Share of Zn replaced by Y needed to reach a target maximum gap near the Fermi level in ZnO (rock salt)

Using r2SCAN in the unnamed code, we determine at which share of Zn replaced by Y the maximum gap near the Fermi level of ZnO (rock salt) comes to 1.32 eV, within 0.01 eV. Keep in mind that runs exist only for 0, 3.7, 6.25 and 12.5 %, so the answer must be one of these settings.

The first run, at 0 %, gives 1.57 eV. The search began at one boundary of the settings, where the value proved too high. Moving to the only side left, it tries 6.25 % and finds 1.50 eV. The last step went the right way but not far enough, so the next run goes further, to 12.5 %. It gives 1.32 eV. This is close enough to 1.32 eV to stop, after three runs in total.